Searching crystals of four elements for a set longitudinal speed of sound

Among 10 crystals of four elements, the aim was a longitudinal speed of sound of 6.92 km/s to within 0.20 km/s. Each candidate was calculated in turn with MACE-MPA-0 in MACE. From earlier calculations, the candidates had the following values of volume per atom:

\begin{tabular}{lrr}
\hline
candidate & structure & volume per atom (Å³) \\
\hline
HfNbGe2O8 & C222 & 12.770 \\
Li3AlGa2O6 & Cm & 10.987 \\
ScBSO2 & Cc & 12.672 \\
Ti2V2CN & Pm & 11.789 \\
ZrTi2PtSi4 & Pm & 15.411 \\
In4AgAu3O8 & Imm2 & 15.583 \\
GaIn2As2P & I-4m2 & 26.708 \\
AlGa4InN6 & Cm & 12.138 \\
BaZr2PbO6 & Cmcm & 15.107 \\
TiSiGe2O8 & Cmmm & 9.458 \\
\hline
\end{tabular}

The choice was guided by earlier results for crystals of four elements: a larger volume per atom mostly went with a lower longitudinal speed of sound. The first candidate was GaIn2As2P, with a longitudinal speed of sound of 4.36 km/s. To bring the value up, we picked In4AgAu3O8, with a smaller volume per atom of 15.583 Å³, and obtained 4.23 km/s. Contrary to the rule of thumb, In4AgAu3O8 took the result further from the target. The volume per atom alone did not decide the outcome, and we continued. To bring the value up, we picked TiSiGe2O8, with a smaller volume per atom of 9.458 Å³, and obtained 8.89 km/s. Following a straight line through the last two points to a volume per atom of about 12.047 Å³, we chose AlGa4InN6 (12.138 Å³). The result was 6.98 km/s. That matched the target of 6.92 km/s, so the search stopped after four runs.